The search covers 16 antimony-doped crystals and looks for a change in volume per atom of −1.0 %, allowing 0.2 %. Candidates are calculated singly with PBE, using VASP.

For each candidate, the distance to the site's neighbours is known from previous calculations. The values are as follows.

| candidate | crystal structure | defect | mean distance to neighbours (Å) |
|---|---|---|---|
| Si2GeSn | P3m1 | Sb-doped, cell of 36 atoms | 2.64 |
| GeTe | R3m | Sb-doped, +1.6% biaxial strain in the (0001) plane, cell of 32 atoms | 2.98 |
| HfSiC2 | R3m | Sb-doped, +2.25% biaxial strain in the (0001) plane, cell of 28 atoms | 2.23 |
| Pt4Si3Ge | Pm | Sb-doped, cell of 32 atoms | 2.78 |
| Zn2SiO4 | I-42d | Sb-doped, cell of 28 atoms | 2.27 |
| Ni2SiO4 | spinel | Sb-doped, cell of 28 atoms | 2.26 |
| Cd3Hg2Te5 | R3m | Sb-doped, cell of 30 atoms | 2.79 |
| HfGeSn2O8 | Cmm2 | Sb-doped, cell of 24 atoms | 2.11 |
| RbLuSe2 | R-3m | Sb-doped, cell of 28 atoms | 3.05 |
| Ti5SiN8 | I-4 | Sb-doped, cell of 28 atoms | 2.06 |
| MgHgSe2 | P-4m2 | Sb-doped, cell of 32 atoms | 2.77 |
| NbMoCN | R3m | Sb-doped, cell of 28 atoms | 2.24 |
| Zn4TeS3 | P-43m | Sb-doped, cell of 32 atoms | 2.55 |
| AlAgSeS | R3m | Sb-doped, +3% biaxial strain in the (0001) plane, cell of 28 atoms | 2.72 |
| Rb2Sc2Bi2S | I4/mmm | Sb-doped, cell of 35 atoms | 3.11 |
| MgGeSeS | Pmm2 | Sb-doped, cell of 32 atoms | 2.81 |

For antimony-doped crystals, a larger distance to the site's neighbours has mostly been found together with a smaller change in volume per atom in earlier results. The search uses this to decide which candidate to calculate next.

The search starts with Sb-doped HfGeSn2O8, and the calculation gives 1.4 %. Since the result lies above the target, a crystal with a larger distance to the site's neighbours is taken next: Sb-doped Zn4TeS3, at 2.55 Å, which gives 0.1 %. Following a straight line through the previous two results, the target should lie at a distance to the site's neighbours near 2.92 Å. Of the crystals not yet calculated, Sb-doped GeTe (2.98 Å) is closest, giving −1.0 %. This crystal satisfies the target within the tolerance, which ends the search after three runs.